## Choosing the pressure at which ScAl2GaN4 (Cm) attains a required density

For ScAl2GaN4 (Cm), which pressure gives a density of 3.98 g/cm³, within 0.01 g/cm³? We answer this with calculations in VASP 6.6.1, using PBE. Runs are possible at 0, 2.5, 5, 7.5 and 10 GPa and at no other settings.

The first run, at 0 GPa, gives 3.92 g/cm³.

As things stand the result is too low. We know that pressure raises the density, and this points towards 5 GPa. That setting gives 4.03 g/cm³.

A straight line through the last two runs reaches the target at about 2.7 GPa. The nearest available setting is 2.5 GPa, which gives 3.98 g/cm³.

That is close enough to the target to count, and the search ends here.